To find the biaxial strain in the (0001) plane at which AlGa3O6 (R3) attains a density of 5.338 g/cm³, within 0.010 g/cm³, we performed a series of GFN1-xTB calculations with tblite. Since runs are possible only at 0, +1.5, +3 and +4.5 %, the answer is restricted to these values.

Starting at +3 %, we obtain 5.141 g/cm³. It is known that stretching a crystal usually lowers its density. As the current result was too low, this pointed to +1.5 % as the next setting, and the run there gave 5.238 g/cm³. The straight line defined by the last two results crosses the target at approximately 0.0 %, so the next run was made at 0 %, the nearest available setting. It yields 5.339 g/cm³. This value lies within the tolerance, so the search was complete after three runs.